### Exercise: choosing from crystals of space group Imm2 by mean nearest-neighbour distance

The exercise asked which of 15 crystals of space group Imm2 had a mean nearest-neighbour distance of 2.64 Å, within 0.03 Å. The mean nearest-neighbour distance was calculated with revPBE in SIESTA, one candidate at a time.

We already had the mean atomic mass for all candidates, as shown in the table.

```json
[
  {"candidate": "Al3As2P", "mean atomic mass (u)": 43.6},
  {"candidate": "TaNbP2", "mean atomic mass (u)": 84.0},
  {"candidate": "TaNbSb2", "mean atomic mass (u)": 129.3},
  {"candidate": "Ga2SbAsP2", "mean atomic mass (u)": 66.3},
  {"candidate": "TaNb3N4", "mean atomic mass (u)": 64.5},
  {"candidate": "GaIn2As2P", "mean atomic mass (u)": 80.0},
  {"candidate": "BaSrRu2O6", "mean atomic mass (u)": 52.3},
  {"candidate": "TaNb3C4", "mean atomic mass (u)": 63.5},
  {"candidate": "TaNb3P4", "mean atomic mass (u)": 72.9},
  {"candidate": "NiIrRuSi6", "mean atomic mass (u)": 57.8},
  {"candidate": "Ga2InAsP2", "mean atomic mass (u)": 65.2},
  {"candidate": "Al3As2N", "mean atomic mass (u)": 40.8},
  {"candidate": "Ta3WMoC5", "mean atomic mass (u)": 88.3},
  {"candidate": "Sn3TeSeS", "mean atomic mass (u)": 99.1},
  {"candidate": "GaIn2SbAs2", "mean atomic mass (u)": 95.2}
]
```

For crystals of space group Imm2, earlier results indicated that a higher mean atomic mass mostly went with a larger mean nearest-neighbour distance. We used this to choose among the candidates.

Starting with Al3As2N, we found a mean nearest-neighbour distance of 2.13 Å.

Since the value was below the target, the search moved to a higher mean atomic mass with GaIn2SbAs2, at 95.2 u, which gave 2.63 Å.

This crystal fell within the tolerance, so the search was complete after two runs.